The exercise asked which of 10 crystals of three elements had a transverse speed of sound of 3.899 km/s, within 0.090 km/s. The transverse speed of sound was calculated with PBEsol in VASP, one candidate at a time.

The table below lists the mean nearest-neighbour distance of each candidate, taken from earlier calculations.

```
candidate         structure  mean nearest-neighbour distance (Å)
CdSnS2                 R-3m                                2.763
Ga2SiS                I-42d                                2.387
TiAlRu2              P4/mmm                                2.605
AlB2As3                P3m1                                2.155
AlTlSe2              I4/mcm                                2.608
BaCd3O4               Pm-3m                                2.469
ZnTlF3     cubic perovskite                                2.229
InCuSe2                P3m1                                2.450
ZnIn2Te4                I-4                                2.696
MnCo2Si             Heusler                                2.407
```

For crystals of three elements, earlier results indicated that a larger mean nearest-neighbour distance mostly went with a lower transverse speed of sound. We used this to choose among the candidates.

For the first candidate, BaCd3O4, the calculation gave 2.291 km/s. The last value fell short of the target, so AlB2As3, with its smaller mean nearest-neighbour distance of 2.155 Å, was calculated next, giving 3.927 km/s. The value was close enough to 3.899 km/s, and the search stopped with this crystal.